**Finding a crystal with a wanted Young's modulus among crystals of four elements**

The question was which of 13 crystals of four elements has a Young's modulus of 62.37 GPa, within 7.00 GPa. The Young's modulus had to be calculated with PET-MAD-S 1.6 in UPET for one candidate at a time.

For each candidate, the volume per atom has been calculated previously and is given in the following table.

```
candidate          volume per atom (Å³)
Cu2Ag3AuSn2 (Pm)                  17.45
Be2SiSnAs4 (I-4)                  20.56
Hf2TaCN2 (Pm)                     11.55
BaCaCd2Si2 (Pmm2)                 27.27
InTlAg2S4 (I-4)                   25.15
BeHgSn2As4 (I-4)                  25.20
Ga2InAsP2 (I-4m2)                 22.89
Zn5TeSe2S2 (R3m)                  22.56
Al2Ga2PN3 (Pm)                    12.79
AlGaSbP (R3m)                     24.48
CaScGaN2 (R3m)                    14.05
GeSnTeSe (Cm)                     28.44
LaAlInN3 (P3m1)                   12.84
```

Among crystals of four elements, a larger volume per atom has mostly gone together with a lower Young's modulus in earlier results, and this guided the search. I began with Ga2InAsP2, whose Young's modulus came out as 97.75 GPa. As the value was too high, I moved to BeHgSn2As4, whose volume per atom of 25.20 Å³ is larger. It gave 80.50 GPa. On a straight line through the two latest results, the target corresponds to a volume per atom of about 27.63 Å³. Among the remaining crystals, BaCaCd2Si2 is closest at 27.27 Å³. It gave 63.81 GPa. The search can stop here, as this crystal matches the target value, 62.37 GPa.